Required share of Ge replaced by Sn for a given mean nearest-neighbour distance of Si5Ge3C4 (Pm)

The question is at which share of Ge replaced by Sn the mean nearest-neighbour distance of Si5Ge3C4 (Pm) reaches 1.9744 Å, within 0.0060 Å. I answer it with PBE calculations in VASP. I can run the calculation at 0, 33.3, 66.7 and 100 % and at no other setting.

A first calculation at 66.7 % yields 1.9889 Å. The value is above the target. With only one point I cannot tell which way to move, so I ran a second calculation at 100 %, which gives 2.0185 Å. Moving that way took the result further from the target. At 33.3 %, on the other side, I get 1.9610 Å. No setting meets the target. The target of 1.9744 Å lies between the results for 33.3 % and 66.7 %, which are neighbours, but neither is within tolerance. The closest is 33.3 % with 1.9610 Å. A straight line between the two results reaches 1.9744 Å at about 49 %.